Identification of a crystal with a specified band gap among crystals that contain bromine

For 8 crystals that contain bromine, the task is to find one whose band gap equals 1.98 eV within 0.20 eV, by calculating the band gap of single candidates in VASP with HSE03. Prior to these calculations, the structures had been relaxed using r2SCAN.

The candidates and their previously known mean atomic masses are as follows.

```
candidate            mean atomic mass (u)
NaBr (rock salt)                       51
Cs2SnI4BrCl (I4mm)                    112
LiBr (rock salt)                       43
Na3ScBr4F2 (I4/mmm)                    47
VCuBr2F (P2/m)                         59
AgBr (rock salt)                       94
K2CuSbBr6 (Fm-3m)                      74
AuBr (rock salt)                      138
```

Among crystals that contain bromine, a higher mean atomic mass has mostly been found together with a smaller band gap in earlier results, and the search is guided accordingly.

A first calculation for K2CuSbBr6 gave a band gap of 0.93 eV. To bring the value up, the next pick had a lower mean atomic mass. It was VCuBr2F, whose mean atomic mass was 59 u, and the result was 1.86 eV. This crystal reproduces 1.98 eV within the tolerance and is therefore the one that was looked for.